Target: a volume per atom of 11.924 Å³ for Zn4AlInO7 (P6_3/mmc), within 0.005 Å³. The strain along [1-100] under uniaxial stress is varied, and each run is calculated with MACE-MPA-0 in MACE. The available settings are limited to -2.4, -1.6, -0.8 and 0 %.

A first run at 0 % gives 12.021 Å³. The result so far is too high. The search continues on the side indicated by the fact that stretching a crystal usually gives it more volume, with -1.6 % giving 11.956 Å³. A straight line through the two latest results meets the target near -2.39 %, so -2.4 % is run next. It gives 11.924 Å³. With the target of 11.924 Å³ met within tolerance, no further run is needed. The search took three runs.

The table lists every run above in the order carried out.

| strain (%) | volume per atom (Å³) |
|---|---|
| 0 | 12.021 |
| -1.6 | 11.956 |
| -2.4 | 11.924 |